### Finding a given Drude plasma energy among crystals that contain carbon

Among 11 crystals that contain carbon, the aim is one with a Drude plasma energy of 4.513 eV, within 0.100 eV. Candidates are calculated one after another with r2SCAN in the unnamed plane-wave code.

For each candidate, the volume per atom is known from previous calculations:

```
candidate  structure  volume per atom (Å³)
TiNbC2          R-3m                10.707
AlWMoC          P3m1                13.074
RuMoSiC         P3m1                12.076
TiNbMoC2         R3m                12.160
NbWSiC          P3m1                13.203
Ta2V2CN         P3m1                12.181
TiNbCN        P4/mmm                10.415
VWMoC           P3m1                13.003
TaC        rock salt                11.105
Ti2AlC           R3m                13.861
ZrTiCN           R3m                11.209
```

For crystals that contain carbon, earlier results show a lower Drude plasma energy mostly in those with a larger volume per atom. The search follows this.

1. The first candidate is ZrTiCN, with a Drude plasma energy of 6.097 eV.
2. The result is above the target, so I took TiNbMoC2, with a larger volume per atom of 12.160 Å³. It gives 4.191 eV.
3. A straight line through the last two results puts the target at a volume per atom of about 11.999 Å³. Of those left, RuMoSiC comes nearest (12.076 Å³), and it gives 4.555 eV.

This is the crystal I was looking for, so the search ends here.